Searching crystals that contain germanium for a target maximum zone-centre phonon frequency without LO shift

Target: a maximum zone-centre phonon frequency without LO shift of 837 cm⁻¹, within 20 cm⁻¹. Candidates: 14 crystals that contain germanium. I calculate them one by one with PBEsol, in VASP. Known volumes per atom of the candidates, from earlier calculations:

| candidate | structure | volume per atom (Å³) |
|---|---|---|
| Ge4SnTe2S3 | R3m | 22.875 |
| SiGe3 | R3m | 21.983 |
| CoGe | CsCl type | 11.959 |
| Si2GeSn | P-4m2 | 24.001 |
| WGe | WC type | 15.628 |
| Co4SiGe3 | R3 | 11.632 |
| Zr2SiGeO8 | I-4 | 10.105 |
| Cs2Ge2Br3Cl3 | Cm | 31.938 |
| Si9Ge | R3m | 20.299 |
| GeSn3O8 | P2/m | 11.500 |
| CaGeCS | Pmm2 | 19.344 |
| CsGeCl3 | R3m | 29.499 |
| LiGaGe | half-Heusler | 17.445 |
| GeSnO3 | cubic perovskite | 12.891 |

I rely on a trend seen in earlier results for crystals that contain germanium: a larger volume per atom usually means a lower maximum zone-centre phonon frequency without LO shift.

I start with CaGeCS. Its maximum zone-centre phonon frequency without LO shift comes out at 657 cm⁻¹.

Too low a result was obtained, and the next candidate, GeSnO3, was picked for its smaller volume per atom of 12.891 Å³. Its result is 758 cm⁻¹.

That is below the target. Next is Zr2SiGeO8, with a smaller volume per atom of 10.105 Å³. Result: 841 cm⁻¹.

So this is the one, and I stop here.